This search addresses the biaxial strain in the (110) plane at which ScPdSb (half-Heusler) attains a minimum optical phonon frequency of 175.02 cm⁻¹ (tolerance 0.70 cm⁻¹), using Quantum ESPRESSO 7.5 at the PBEsol level. Only the settings 0, +0.75, +1.5 and +2.25 % were accessible to the calculations.

At +0.75 %, a value of 169.80 cm⁻¹ is obtained. This falls short of the target, and with only one run available the direction of change is unknown. A run at +2.25 % gives 160.01 cm⁻¹. A straight line through the last two runs reaches the target at about −0.05 %. The nearest available setting, 0 %, gives 174.68 cm⁻¹. The result falls within the tolerance, and the search was terminated at this point.

A complete list of the runs, in order of execution, is provided in the following table.

\begin{tabular}{lr}
\hline
strain (\%) & min. optical phonon at Γ (cm⁻¹) \\
\hline
0.75 & 169.80 \\
2.25 & 160.01 \\
0 & 174.68 \\
\hline
\end{tabular}